### A wanted formation energy among crystals of space group F-43m: search notes

I look among 12 crystals of space group F-43m for one with a formation energy of -0.454 eV/atom, to within 0.100 eV/atom. Each candidate is calculated in turn with PBEsol in VASP.

Earlier calculations give the following mean nearest-neighbour distance for the candidates:

| candidate | mean nearest-neighbour distance (Å) |
|---|---|
| Nb4FeS8 | 2.35 |
| ZnAl5O8 | 1.91 |
| NaLiAg6I8 | 2.81 |
| TiNbIr4 | 2.69 |
| BaSrHfSnO6 | 2.22 |
| TaRuW2 | 2.73 |
| CuAgPdBi | 2.83 |
| BaSrZrHfO6 | 2.24 |
| InBSCl4 | 2.34 |
| TaFeSnPbO6 | 2.15 |
| Li6PIO5 | 1.88 |
| Li2GaAu | 2.66 |

My choice follows earlier results for crystals of space group F-43m, in which a larger mean nearest-neighbour distance mostly came with a higher formation energy.

First candidate: ZnAl5O8. Its formation energy comes out as -2.717 eV/atom.

Too low, so next a crystal with a larger mean nearest-neighbour distance: Li2GaAu, at 2.66 Å. It gives -0.520 eV/atom.

It matches -0.454 eV/atom within the tolerance, so this is the crystal I wanted.